**Which of the crystals of two elements has the wanted minimum direct gap**

Among 12 crystals of two elements, we looked for one with a minimum direct gap of 6.37 eV, within 0.20 eV. The minimum direct gap was calculated with PBE0@PBE in GPAW, candidate by candidate. A prior relaxation with PBE+D3(BJ) supplied the crystal structures.

The mean atomic mass did not need calculating. It was known for all candidates, as follows.

| candidate | mean atomic mass (u) |
|---|---|
| InSe (P6_3/mmc) | 97 |
| GaSe (P-6m2) | 74 |
| HfS2 (CdI2 type) | 81 |
| CdCl2 (fluorite) | 61 |
| GaS (P6_3/mmc) | 51 |
| HfS3 (P2_1/m) | 69 |
| AlCl3 (C2/m) | 33 |
| BeI2 (Ibam) | 88 |
| SnCl4 (P2/c) | 52 |
| GeF2 (Pnma) | 37 |
| SnS2 (P6_3mc) | 61 |
| Bi2Te3 (R-3m) | 160 |

The choice followed earlier results for crystals of two elements. In these, the minimum direct gap was mostly smaller where the mean atomic mass was higher.

AlCl3 was calculated first. The minimum direct gap was 7.45 eV. This was too high. We picked SnCl4, with a higher mean atomic mass of 52 u. The result was 4.37 eV. A straight line through the last two results put the target at a mean atomic mass of about 40 u. Of the crystals left, GeF2 came nearest, with 37 u. It gave 6.31 eV. This crystal met the target of 6.37 eV. The search ended.